## Finding the biaxial strain in the (100) plane that gives Al2Ru (Fddd) a chosen maximum zone-centre phonon frequency without LO shift

In this part I wanted to find out at which biaxial strain in the (100) plane the maximum zone-centre phonon frequency without LO shift of Al2Ru (Fddd) reaches 464.80 cm⁻¹, within 0.90 cm⁻¹. To answer this I ran calculations with PBEsol in the unnamed code. Runs were possible only at -1, -0.5, 0, +0.5 and +1 %, so I had to choose from these values.

My first run, at 0 %, gave 469.55 cm⁻¹. The value was above the target, but with only one run I did not know in which direction to change the setting. I therefore tried −0.5 % next and got 474.52 cm⁻¹. From a linear estimate based on the last two runs, the target should be at about +0.48 %. I ran the closest available setting, +0.5 %, and got 465.17 cm⁻¹. That is close enough to the target of 464.80 cm⁻¹, and the search ended after three runs.

Here are all the runs described above, in the order in which I carried them out.

\begin{tabular}{lr}
\hline
strain (\%) & max. phonon at Γ, no LO shift (cm⁻¹) \\
\hline
0 & 469.55 \\
-0.5 & 474.52 \\
0.5 & 465.17 \\
\hline
\end{tabular}